# Finding the pressure at which NiCu (P3m1) reaches a given lattice parameter a

Consider NiCu (P3m1). Calculations with LDA in GPAW are used to find the pressure at which its lattice parameter a equals 2.441 Å, to within 0.001 Å. We are restricted to the settings 0, 2, 4 and 8 GPa, and no other runs can be performed.

At 8 GPa, the starting point, the result is 2.421 Å.

So far the value is too low. Since pressure usually shortens the lattice parameters, the next setting should lie on the side that corrects this, and we therefore try 4 GPa, which gives 2.434 Å.

From a linear estimate through the last two runs, the target should lie near 1.8 GPa. The closest setting on offer is 2 GPa, which gives 2.441 Å.

The result lies within the tolerance, and the search for 2.441 Å is complete after three runs.